**Finding the strain along [100] under uniaxial stress at which W3MoS8 (Imm2) reaches a chosen transverse strain**

This section shows how the strain along [100] under uniaxial stress needed for a transverse strain of 0.165 % in W3MoS8 (Imm2) can be found by calculation. We accept a deviation of 0.030 % and use PBE+D3(BJ) in VASP. The calculations can be carried out only at the following settings: -2, -1, +1 and +2 %.

Our starting point is -2 %, which gives 0.332 %. The current value is too high. From physics we expect the following: a crystal that is stretched in one direction usually shrinks across it. Following this, we continue with +1 % and obtain -0.173 %. A straight line through the last two results reaches the target at about -1.0 %. The nearest available setting is -1 %, which gives 0.168 %. This lies within the tolerance, and we stop the search at this point.